**Search among crystals of space group P-4m2 that contain arsenic for a target longitudinal speed of sound**

Among 11 crystals of space group P-4m2 that contain arsenic, a crystal with a longitudinal speed of sound of 4.89 km/s, within 0.05 km/s, is sought. Each longitudinal speed of sound comes from an r2SCAN calculation in the unnamed plane-wave code, done one candidate after another. Below, the known mean atomic mass is given for each candidate.

```
candidate    mean atomic mass (u)
In2AsN                      79.64
AlInAs2                     72.91
GaInAs2                     83.60
LiGa3As2Se2                 65.49
Li2Zn2AsP                   41.76
Ga3CuAs2Se2                 72.56
In2AsP                      83.88
GaAlAs2                     61.64
In2SbAs                    106.58
Al2BiAs                     84.47
Ga2AsP                      61.34
```

Guiding the choice here is a trend from earlier results for crystals of space group P-4m2 that contain arsenic, in which a higher mean atomic mass mostly comes with a lower longitudinal speed of sound.

GaInAs2 is the first candidate. Its longitudinal speed of sound is 4.54 km/s. Since the result is too low, AlInAs2 is chosen for its lower mean atomic mass (72.91 u). It gives 4.90 km/s. Here the result falls within the tolerance, identifying this crystal as the one looked for.